We look for the biaxial strain in the (001) plane that gives ZnSn3O4 (Pmm2) a volume per atom of 17.3 Å³, within 0.1 Å³. Each run is a PBE+D3(BJ) calculation in VASP 6.6.1. Only the settings 0, +1, +2 and +3 % can be used for the runs.

Run 1 is at +2 %. We get 17.9 Å³. With +1 % we get 17.6 Å³. We chose this setting because the last value was too high and stretching a crystal usually gives it more volume. A linear estimate from the last two runs gives about 0.0 %. The nearest setting available is 0 %. There we get 17.4 Å³. This is within the tolerance, so the search ends.